Ga5CuSe8 (P-42m): choosing the strain along [110] under uniaxial stress to reach a target volume per atom

Using PBEsol in GPAW, we look for the strain along [110] under uniaxial stress at which the volume per atom of Ga5CuSe8 (P-42m) equals 23.103 Å³ to within 0.020 Å³. We can run the calculation at -3.6, -2.4, -1.2 and 0 %, and at no other setting.

The first run, at −1.2 %, gives 23.271 Å³. The result so far is too high, and stretching a crystal usually gives it more volume. On that basis the search continues with −2.4 %, which returns 23.115 Å³. That is within tolerance: −2.4 % gives 23.115 Å³, against a target of 23.103 Å³.